# Finding the share of Ga replaced by Al that gives GaAgO2 (R-3m) a chosen band gap

The task is to find the share of Ga replaced by Al at which GaAgO2 (R-3m) has a band gap of 0.7 eV, within 0.1 eV. The calculations use PBEsol in VASP. The available settings are limited to 0, 25, 50, 75 and 100 %.

The search starts at 25 %. The result is 0.9 eV. The value is above the target. With one point the direction is unknown. A second run at 50 % gives 1.1 eV. The value moved away from the target, so the direction was wrong. A run on the other side, at 0 %, gives 0.7 eV. This lies within the tolerance. The search ends after three runs.